### The strain along [001] under uniaxial stress needed for a target band gap in B8SbAsP6 (Amm2)

Goal: find the strain along [001] under uniaxial stress that brings the band gap of B8SbAsP6 (Amm2) to 0.91 eV, give or take 0.03 eV. Method: GLLB-SC, code: GPAW. Before these calculations, all structures had been relaxed with HSE06. Only -3.6, -2.4, -1.2 and 0 % are available as settings for a run.

The first run, at 0 %, gives 1.53 eV. With the first run at an end of the range and its value too high, there is just one side left to search. Next in line is -1.2 %, giving 1.43 eV. The last step went the right way but not far enough, so we go further, to -3.6 %. It gives 0.89 eV. That is within the tolerance, so the search ends here.